Finding the biaxial strain in the (100) plane that gives AgMo (Cmmm) a desired maximum zone-centre phonon frequency without LO shift

At which biaxial strain in the (100) plane does the maximum zone-centre phonon frequency without LO shift of AgMo (Cmmm) come to 175.34 cm⁻¹, within 0.90 cm⁻¹? We settle this by calculations with MACE-MPA-0 in MACE. Calculations are available only at the following settings: -2, -1, 0, +1 and +2 %.

Starting at 0 %, the result is 172.78 cm⁻¹.
That falls short of the target. To learn which direction helps, we make a second run at -2 %, which gives 182.19 cm⁻¹.
From a linear estimate based on the last two runs, the target should be reached near -0.5 %. The closest setting we can use is -1 %, and it yields 177.52 cm⁻¹.
The two neighbouring settings -1 % and 0 % bracket the target of 175.34 cm⁻¹, and neither comes within the tolerance. The nearer result belongs to -1 % and equals 177.52 cm⁻¹. Drawing a straight line between the two results suggests that the target would be reached at about -0.5 %.